The aim is to find the strain along [100] under uniaxial stress at which Pd4SiGe3 (I4mm) has a volume per atom of 15.244 Å³, within 0.010 Å³. The runs were made with WC in SIESTA. Calculations can be run only at the settings -2.4, -1.6, -0.8 and 0 %, so the answer has to be taken from among these values.

The search starts at 0 %, with a result of 15.281 Å³.

Here the value is too high, and stretching a crystal usually gives it more volume. This points to −1.6 % as the next setting, which yields 15.149 Å³.

Drawing a straight line through the two latest points puts the target at roughly −0.45 %. At −0.8 %, the nearest available setting, the result is 15.214 Å³.

Since the results for −0.8 % and 0 % bracket 15.244 Å³ but neither is within the tolerance, no available setting meets the target. The closest result, 15.214 Å³, comes from −0.8 %. A linear estimate between the two puts the target at approximately −0.44 %.